The task is to find the biaxial strain in the (11-20) plane at which the mean nearest-neighbour distance of Si3N4 (P31c) reaches 1.750 Å, within 0.001 Å. This is answered by calculations with PBEsol in VASP. Runs are possible at -1.5, 0, +1.5 and +3 %, and at no intermediate or other setting.

The initial calculation at 0 % yields 1.732 Å.

It is known that stretching a crystal usually moves its atoms apart. As the value so far is too low, the next setting lies on the side this indicates, and the run at +3 % gives 1.750 Å. This result is acceptable within the tolerance, which ends the search.